Screening films with (010) faces that contain oxygen by work function: a guide for beginners

Here we search among 13 films with (010) faces that contain oxygen for a crystal with a work function of 5.8 eV, give or take 0.1 eV. Each candidate is calculated separately with PBEsol in Quantum ESPRESSO 7.5. Before we start, it helps to look at what earlier calculations tell us. The following table gives the mean nearest-neighbour distance for each candidate.

```
candidate,crystal structure,film,mean nearest-neighbour distance (Å)
HfTiW2O8(010),Cmmm,3.4 Å,1.9409
Hf2V2SO7(010),–,"13 Å, S at the surface",1.9804
CdCu2SnO4(010),C2/m,8.1 Å,1.9008
RuGeO4(010),Cmmm,6.3 Å,1.8580
TiO(010),C2/m,8.3 Å,2.0004
Sr2PdO3(010),Immm,6.0 Å,2.1711
HfVO4(010),–,"13 Å, O at the surface",1.9220
HfWO4(010),Cmmm,13.9 Å,1.9961
IrWO4(010),Cmmm,13.4 Å,1.9563
TiNbO4(010),Pnc2,7.0 Å,1.8613
Ag3O4(010),P2_1/c,4.6 Å,1.9929
MgZn2CdO4(010),Amm2,11.8 Å,1.9423
Sr2CuO3(010),Immm,5.9 Å,2.0982
```

Earlier work on films with (010) faces that contain oxygen shows a trend that helps here, since a larger mean nearest-neighbour distance tends to come with a smaller work function. Following this trend, we can pick the next candidate more sensibly.

1. For TiO(010), the first candidate, the result is 2.8 eV.
2. To bring the value up toward the target, we pick a crystal with a smaller mean nearest-neighbour distance, namely RuGeO4(010) with 1.8580 Å. It yields 6.1 eV.
3. Estimate by straight line: mean nearest-neighbour distance ≈ 1.8709 Å. Next TiNbO4(010) (1.8613 Å): 4.6 eV.

This is where the search finishes, and it finishes without finding the crystal we wanted. From what we have learned so far, and following the rule behind the search, its mean nearest-neighbour distance ought to fall between 1.8580 Å and 1.8613 Å. None of the remaining candidates has a mean nearest-neighbour distance in that interval, so no further runs are needed. For reference, the best result came from RuGeO4(010), at 6.1 eV.